For BP (zinc blende), the aim is a band gap of 2.09 eV, within 0.01 eV. The question is what volume per atom gets there, and HSE06 calculations in the unnamed code answer it. Not every setting is open to calculation. Runs can be carried out at 10.886, 11.234, 11.581, 11.658, 11.671, 11.929 and 15.067 Å³ only.

At 15.067 Å³, the starting point, the result is 2.34 eV. With the first run at a limit of the range and its value too high, the remaining candidates all lie on one side. Trying 11.671 Å³ next gives 2.09 eV. That meets the target within the tolerance, so no further runs are needed.